For Mg2SiSnN4 (I-4), the band gap should reach 1.785 eV, within 0.040 eV. The task is to find the share of Mg replaced by Zn at which this happens. Each run is a PBE calculation in VASP. Results can be computed for 0, 25, 50, 75 and 100 %, but not for any other setting.

The first run, at 75 %, gives 1.376 eV. This is too low. One result is not enough to tell which way to change the setting. I therefore tried 50 %, which gives 1.625 eV. The last two runs define a straight line. This line reaches the target at roughly 34 %. The run at the nearest setting, 25 %, gives 1.793 eV. This value is close enough to 1.785 eV. No further runs are needed.